The aim is to locate the biaxial strain in the (11-20) plane for which the mean nearest-neighbour distance of Ti (hcp) comes to 2.8749 Å within 0.0004 Å, using r2SCAN-L in VASP 6.6.1. Only -0.5, 0, +0.5 and +1 % are available as settings for the runs.

A first calculation at 0 % comes out at 2.8740 Å.

Because stretching a crystal usually moves its atoms apart, a result that is too low points toward +0.5 %. Running that setting gives 2.8749 Å. The result is within the tolerance, which ends the search after two runs.